Among 11 crystals of three elements, I'm looking for one whose minimum direct gap comes to 3.033 eV, within 0.100 eV. Method: rSCAN in VASP 6.6.1, one candidate per run. All structures come from an earlier relaxation with PBE.

Known mean atomic mass for all candidates:

| candidate | mean atomic mass (u) |
|---|---|
| La2Se2S (P-6m2) | 93.6 |
| NaYO2 (R-3m) | 36.0 |
| RbAgCl2 (P-3m1) | 66.1 |
| SnPb2S4 (Ama2) | 94.5 |
| AlIn2As3 (P3m1) | 80.2 |
| GeSn3O8 (Cmmm) | 46.4 |
| Al3InO6 (Pm) | 29.2 |
| CsAlH4 (I-4m2) | 27.3 |
| Sn2CO6 (C222) | 38.4 |
| ScAlO3 (P3m1) | 24.0 |
| Na3NbO8 (I-42m) | 24.2 |

For crystals of three elements, previous results show the minimum direct gap is mostly smaller where the mean atomic mass is higher. We use this to pick the next candidate.

1. La2Se2S goes first and comes out at 1.811 eV.
2. That's too low, so next is a crystal with a lower mean atomic mass: RbAgCl2, at 66.1 u. It gives 3.088 eV.

That is the one. Finished after two runs.